Among 11 crystals that contain lead, we look for a mean nearest-neighbour distance of 2.015 Å, allowing a tolerance of 0.030 Å. The mean nearest-neighbour distance is computed with vdW-DF-cx in SIESTA, one candidate at a time. Each candidate's mean atomic mass is available beforehand and is shown below.

```
candidate     structure  mean atomic mass (u)
RuPbS4             Cmmm                  72.8
HgPbS2             Amm2                 118.0
HfTi2Pb3O9        P-3m1                  69.3
RuPbO4             Cmmm                  62.0
Ca3PbO            Pm-3m                  68.7
GePb        zinc blende                 139.9
Ba2HfPbO6        P4/mmm                  75.6
AlSiPbH            P3m1                  65.8
HfSnPb2O6          Pmm2                  80.8
RuPbSe4            Cmmm                 104.0
Pb2TeSe            R-3m                 155.2
```

The choice of the next candidate follows a tendency seen in earlier results for crystals that contain lead, where a higher mean atomic mass mostly goes with a larger mean nearest-neighbour distance.

The search begins with AlSiPbH. Its mean nearest-neighbour distance is 2.118 Å. The result lies above the target. Moving to a lower mean atomic mass, we calculate RuPbO4 (mean atomic mass 62.0 u) and find 2.012 Å. This value agrees with the target of 2.015 Å within the tolerance, so this crystal is the one looked for.